Search of crystals that contain gallium for a wanted bulk modulus

The question was which of 10 crystals that contain gallium has a bulk modulus of 45.02 GPa, within 4.00 GPa. The bulk modulus was calculated with PBE in the unnamed code, for one candidate at a time.

Listed below is the formation energy of each candidate, taken from earlier calculations.

```
candidate          formation energy (eV/atom)
ZnGaTlO4 (R3m)                        -1.2703
Al2Ga2AsP3 (R3m)                      -0.5014
Al5GaAs3P3 (P31m)                     -0.5166
BaSrGa4 (Pmmm)                        -0.4938
GaInHgTe4 (I-4)                       -0.2993
GaIn4Sb5 (R3m)                        -0.1173
Ca2Al7GaO14 (P1)                      -2.9125
Ga6PN5 (P31m)                         -0.3380
AlGa3Sb4 (Cm)                         -0.1617
GaIn4Sb5 (I-4m2)                      -0.1145
```

For crystals that contain gallium, a higher formation energy has been found in earlier results to go mostly with a lower bulk modulus. The choice was guided by this.

The first candidate taken was ZnGaTlO4, and its bulk modulus came out as 139.59 GPa. To bring the result down, GaIn4Sb5 (I-4m2) was taken next, as its formation energy of -0.1145 eV/atom is higher. It gave 37.87 GPa. A linear estimate from the last two results places the target at a formation energy of about -0.1957 eV/atom. The nearest remaining candidate is AlGa3Sb4, at -0.1617 eV/atom, which gave 45.19 GPa. This agrees with the target of 45.02 GPa within the tolerance, and the search was concluded with this crystal. In total, three runs were made.